Here the mean nearest-neighbour distance of WO3 (P4/nmm) should come out at 1.8894 Å, within 0.0009 Å. The unknown is the biaxial strain in the (100) plane. We search for it with MACE-MPA-0 runs in MACE. Calculations can be run at -1.5, -1, -0.5 and 0 %, and at no other setting.

The first run is at 0 %. It gives 1.8863 Å. Starting at an extreme setting gave a value that was too low. Only one direction is now open. The next run uses -1 % and returns 1.8943 Å. From the last two runs, a linear estimate gives roughly -0.39 %. The closest setting we can use is -0.5 %. There the value is 1.8896 Å. The target is met, so the search finishes.

For reference, the runs are set out below in the order in which they were done.

```
strain (%)  mean nearest-neighbour distance (Å)
0                                        1.8863
-1                                       1.8943
-0.5                                     1.8896
```